### Progress report: biaxial strain in the (010) plane and the in-plane stress of NaMnPO4 (Pnma)

This part concerns NaMnPO4 (Pnma). Using CHGNet 0.3.0 calculations in the chgnet package, I search for the biaxial strain in the (010) plane at which its in-plane stress is -3.296 GPa, give or take 0.300 GPa. My runs are restricted to -3, -1.5, +1.5 and +3 %.

My first calculation was at -1.5 %. The result is -1.584 GPa. The value so far was too high. Since more stretching needs more tensile stress, I moved to -3 %, on the side this points to, and obtained -3.286 GPa. This meets the target within the tolerance, so I concluded the search after two runs.